The aim is to find the biaxial strain in the (110) plane at which CdTe (zinc blende) has a density of 5.45 g/cm³, within 0.01 g/cm³. The runs use TPSS in VASP. Calculations are available only at -1, -0.5, 0, +0.5 and +1 %.

At 0 %, the first result is 5.52 g/cm³. The last result was too high. In general, stretching a crystal usually lowers its density. This led to +0.5 % as the next setting, with a result of 5.48 g/cm³. The last two runs define a straight line. It meets the target at about +0.88 %. The next run is at +1 %, the nearest setting. The result is 5.45 g/cm³. The result lies within the tolerance. No further runs were needed.